To find the pressure at which AgBr (rock salt) has a volume per atom of 24.964 Å³ (within 0.090 Å³), I did a series of GFN1-xTB runs with tblite. The calculations can only be run at 0, 1, 2 and 4 GPa.

A first calculation at 0 GPa came out at 25.133 Å³. Because pressure lowers the volume per atom, a value that is too high tells you which side of the range to search. I therefore went to 2 GPa and got 24.299 Å³. The runs at 0 GPa and 2 GPa lie on either side of the target. A run at 1 GPa, between the two, gave 24.696 Å³. So the search ends without a match. The target, 24.964 Å³, falls between the results for the neighbouring settings 0 GPa and 1 GPa, and neither is within the tolerance. The closest result is 25.133 Å³, for 0 GPa. On a straight line between the two, the target would be met at about 0.4 GPa.